At which strain along [110] under uniaxial stress does the density of TiTaNbC3 (I4mm) reach 9.00 g/cm³, within 0.01 g/cm³? Calculations with PBE in VASP 6.6.1 answer this. Settings other than -1, -0.5, 0, +0.5 and +1 % are not available.

First run: 0 %, with 9.06 g/cm³. The value so far is too high. Since stretching a crystal usually lowers its density, the next setting is +0.5 %, which gives 9.03 g/cm³.

The last two runs, joined by a straight line, reach the target at about +1.00 %. The run at +1 %, the nearest setting, yields 9.00 g/cm³. This meets the target within the tolerance, and no further runs are needed.